Which of 8 crystals that contain zinc has a minimum optical phonon frequency of 45.67 cm⁻¹, within 4.00 cm⁻¹? The minimum optical phonon frequency is calculated for one candidate at a time, with r2SCAN in the unnamed code. All candidates have a known mean atomic mass. The table gives these values.

```
candidate	structure	mean atomic mass (u)
BaZnSO	Cmcm	62.69
MgZn5Se6	Pmm2	68.75
Mg2ZnCd2Te5	R3m	97.68
ZnCd3Se2S2	Cmm2	78.08
ZnBeS2	I-42d	34.63
Mg2Zn3SeS4	R3m	45.20
Mg2ZnCdO4	P4/mmm	36.30
Zn2CdHgS4	R3m	71.50
```

We choose candidates using a trend in earlier results for crystals that contain zinc. In these, the minimum optical phonon frequency is mostly lower when the mean atomic mass is higher. For Zn2CdHgS4, the first candidate, the calculated minimum optical phonon frequency is 24.71 cm⁻¹. The result is below the target. The next choice is BaZnSO, with a lower mean atomic mass of 62.69 u. It gives 69.37 cm⁻¹. A straight line through the last two results puts the target at a mean atomic mass of about 67.37 u. Of the candidates left, MgZn5Se6 comes nearest, with 68.75 u. It gives 44.02 cm⁻¹. This is the crystal we were looking for. No more candidates are needed.